Using PBE in VASP, we searched for the biaxial strain in the (010) plane at which Ti3Sn (Cmcm) has a mean nearest-neighbour distance of 2.9075 Å, within 0.0050 Å. Only -1, 0, +1 and +2 % are available as settings for the runs.

At 0 %, the result is 2.8346 Å. The current result is too low. Because stretching a crystal usually moves its atoms apart, the search moved to +2 %, which gave 2.9088 Å. This meets the target within the tolerance. The search required two runs.